## Target volume per atom of BaSrHf2O6 (P4/mmm): search over strain along [100] under uniaxial stress

At which strain along [100] under uniaxial stress does the volume per atom of BaSrHf2O6 (P4/mmm) reach 14.111 Å³, within 0.010 Å³? This is determined by calculations with PBEsol in VASP. No settings other than -0.8, 0, +0.8 and +1.6 % were considered in the calculations.

First, a run at 0 % is performed, giving 14.037 Å³. The next run used +0.8 %, which gave 14.108 Å³. This setting was chosen on the side indicated by physics, since stretching a crystal usually gives it more volume and the preceding value was too low. The target 14.111 Å³ is thereby reached within the tolerance, and no further runs were made.